Searching crystals that contain carbon for a chosen mean nearest-neighbour distance

Here the question is which of 9 crystals that contain carbon reaches a mean nearest-neighbour distance of 2.2309 Å, within 0.0200 Å. We answer it by calculating one candidate after another with PET-OMat-S in UPET 0.3.1. Each candidate's mean atomic mass is known in advance, as the following table shows.

| candidate | mean atomic mass (u) |
|---|---|
| Hf3CN2 (P2_1/m) | 96 |
| Co2CS (Pmn2_1) | 40 |
| Hf2NbCN2 (P-3m1) | 82 |
| Na5LiC6 (Imm2) | 16 |
| GeSn2C7 (Imm2) | 39 |
| Ta3NbW2C6 (P-62m) | 90 |
| TaBC2 (P6_3mc) | 54 |
| ZrTiC2 (Pmmn) | 41 |
| HfTi2CN2 (Immm) | 52 |

For crystals that contain carbon, earlier results link a higher mean atomic mass to a larger mean nearest-neighbour distance in most cases, and the search relies on this link. For the first candidate, GeSn2C7, the calculation gives 1.7757 Å. The result falls short of the target. We turn to a crystal with a higher mean atomic mass, Ta3NbW2C6 with 90 u, and obtain 2.2351 Å. This crystal fits the target of 2.2309 Å, and the search concludes after two runs in total.